To find a crystal with an elastic constant C11 of 73.0 GPa (tolerance 3.0 GPa) among 12 crystals of space group R3m that contain antimony, we calculated candidates individually with MACE-MPA-0 in MACE.

Below, the candidates are listed together with their formation energy, taken from earlier calculations.

\begin{tabular}{lr}
\hline
candidate & formation energy (eV/atom) \\
\hline
Al4SbAsP2 & -0.43 \\
Ga5SbAs2P2 & -0.31 \\
CuGeSbSe & -0.11 \\
SrLi3AuSb2 & -0.72 \\
SrHfNi2Sb2 & -0.66 \\
Al8Sb4AsP3 & -0.31 \\
Al5Sb2P3 & -0.37 \\
InBiSbAs & 0.06 \\
Al2SbAs & -0.29 \\
AlBiSbAs & 0.12 \\
Al2GaIn4Sb7 & -0.12 \\
GaBiSbAs & 0.06 \\
\hline
\end{tabular}

In earlier results for crystals of space group R3m that contain antimony, those with a higher formation energy were mostly found to have a lower elastic constant C11, and the candidates were selected accordingly. Starting with SrLi3AuSb2, we obtain an elastic constant C11 of 84.2 GPa. Being too high, the value calls for a higher formation energy. For SrHfNi2Sb2, with -0.66 eV/atom, the result is 136.7 GPa. The result for SrHfNi2Sb2 moved away from the target, contrary to the rule of thumb, so the formation energy is evidently not the only factor. The search continues. With the value above the target, we turned to Al2GaIn4Sb7, whose formation energy is higher at -0.12 eV/atom, giving 75.0 GPa. This crystal is therefore the one sought, and the search ended after three runs.